### Picking one of the crystals that contain strontium to match a formation energy

Question: which of 14 crystals that contain strontium has a formation energy of -2.2633 eV/atom, within 0.1000 eV/atom? Formation energy was calculated one candidate at a time with PBE in Quantum ESPRESSO. For reference, here is the volume per atom of every candidate, taken from earlier calculations:

```
candidate       structure  volume per atom (Å³)
Ba3SrSc2Nb2O12       P4mm                  14.2
Sr2HfTiO6            P4mm                  13.4
Na2Sr6BiSbO12         R-3                  15.4
Sr2LaFeO6             R-3                  14.3
SrSi2              I4/mmm                  28.5
SrTiNi2Sb2            R3m                  21.7
SrTi2PbO6            Pmm2                  13.9
Sr2HfTiO6          P4/mmm                  13.2
SrCaPt6O8            Pm-3                  12.7
BaSrNb2O6           Fm-3m                  13.7
SrTiAl2O6          P4/mmm                  10.1
Sr2BiAsO6            I4/m                  14.0
BaSrCrBiSe6         F-43m                  29.1
Sr2TaGaO6            C2/m                  12.6
```

Among crystals that contain strontium, a larger volume per atom has mostly gone with a higher formation energy in earlier results, so the search uses that.

The calculated formation energy of Ba3SrSc2Nb2O12, the first candidate, is -3.0681 eV/atom. Since the value is too low, a larger volume per atom is needed. SrTiNi2Sb2, with 21.7 Å³, gives -0.5869 eV/atom. From a straight-line estimate the target should lie at a volume per atom of about 16.6 Å³. Next is Na2Sr6BiSbO12 (15.4 Å³), giving -2.2183 eV/atom. This crystal meets the target within the tolerance. Total: three runs.